**Searching among crystals of four elements for a given maximum zone-centre phonon frequency without LO shift**

The task is to find, among 15 crystals of four elements, a crystal whose maximum zone-centre phonon frequency without LO shift is 246.40 cm⁻¹, with a tolerance of 20.00 cm⁻¹. Each candidate is calculated in turn using r2SCAN in the unnamed code.

The following table shows the volume per atom of the candidates, as found in earlier calculations.

| candidate | volume per atom (Å³) |
|---|---|
| Ti2VC2N (I4mm) | 9.503 |
| HfTi2C2N (I4mm) | 10.780 |
| AlGa2InSb4 (P3m1) | 30.526 |
| Ga3CuP2Te2 (P-4m2) | 23.559 |
| TlCu2BSe4 (I-4) | 21.084 |
| Ba2SiGeN4 (I-4) | 15.091 |
| Mg2SiGeN4 (I-4) | 11.124 |
| Nb3Al2WC2 (P3m1) | 14.194 |
| La2ZnSiO6 (R-3) | 11.252 |
| MgSiAsP (I2_12_12_1) | 22.072 |
| MgZnSnO3 (P3m1) | 14.841 |
| MgHgTeSe (P3m1) | 30.995 |
| Ga4BiSbAs2 (Pmm2) | 26.423 |
| Sc2Ga2InN5 (C2/m) | 10.887 |
| Ga2InCuO4 (P-6m2) | 11.766 |

Among crystals of four elements, a larger volume per atom has mostly gone together with a lower maximum zone-centre phonon frequency without LO shift in earlier results, and this is used to choose among the candidates.

For the first candidate, Ga3CuP2Te2, the maximum zone-centre phonon frequency without LO shift comes out at 347.94 cm⁻¹. The result is above the target. We therefore move to a larger volume per atom and take AlGa2InSb4 (30.526 Å³), which gives 320.83 cm⁻¹. That is too high, so the next candidate is a crystal with a larger volume per atom: MgHgTeSe, whose volume per atom is 30.995 Å³. It gives 245.75 cm⁻¹. That matches the target, 246.40 cm⁻¹, and the search ends here.